# TaVWN3 (Amm2): strain along [001] under uniaxial stress required for a target transverse strain

At which strain along [001] under uniaxial stress does the transverse strain of TaVWN3 (Amm2) come to 0.55 %, within 0.05 %? This is determined with PBEsol in CP2K. The accessible settings are limited to -2.4, -1.2, +1.2 and +2.4 %.

We start at −1.2 %, which gives 0.25 %.

As a crystal that is stretched in one direction usually shrinks across it and the result so far is too low, the search moves to −2.4 %, giving 0.52 %. The result matches the target of 0.55 % within tolerance, and no further runs are needed.